Adjusting the biaxial strain in the (11-20) plane to set the volume per atom of Ta2Al3C4 (P6_3/mmc)

For Ta2Al3C4 (P6_3/mmc), the question is which biaxial strain in the (11-20) plane brings the volume per atom to 11.457 Å³, within 0.030 Å³. Runs with r2SCAN in VASP settle it. Calculations are available only at the following settings: -2, -1, 0, +1 and +2 %.

At 0 %, the starting point, the result is 11.140 Å³.

It helps here to recall that stretching a crystal usually gives it more volume. The value obtained so far is too low, so the next run uses +1 %, on the side this indicates, and yields 11.297 Å³.

The last two runs, joined by a straight line, point to roughly +2.0 %. At +2 %, the nearest available setting, the result is 11.459 Å³.

With this result inside the tolerance, the search is complete. It took three runs.